### Biaxial strain in the (0001) plane as a control parameter for the volume per atom of NbWS4 (P-6m2)

The question addressed here is the biaxial strain in the (0001) plane needed for the volume per atom of NbWS4 (P-6m2) to reach 18.308 Å³ within 0.020 Å³. It is answered by PBE+D3(BJ) calculations run in GPAW 26.7.0. Calculations are available only at 0, +0.5, +1 and +1.5 %.

Beginning at 0 %, the calculation returns 17.982 Å³. So far the value is too low. It is known that stretching a crystal usually gives it more volume. The next run accordingly used +0.5 % and obtained 18.143 Å³. From a linear estimate through the last two points, the target lies at about +1.01 %. The next run therefore uses +1 % and gives 18.305 Å³. With this result inside the tolerance, the search is complete.